The target is a band gap of 0.347 eV for GaBAs2 (R3m), with a tolerance of 0.060 eV. The thickness of a film with (11-20) faces is varied, and each setting is calculated with PBE+D3(BJ) in GPAW. The structures used here were relaxed with PBE before these calculations were made. Only the values 3.7, 7.5, 11.2 and 14.9 Å can be sampled in the calculations.

The search begins at 3.7 Å, which gives 1.401 eV. Run one used the outermost setting, and the value came out too high. The remaining settings are all on one side. The search moved to 7.5 Å. This run gave 0.711 eV.

The last change helped but fell short. At 11.2 Å, further along, the result is 0.370 eV. At 11.2 Å, the value is 0.370 eV. This meets the target of 0.347 eV. The search took three runs.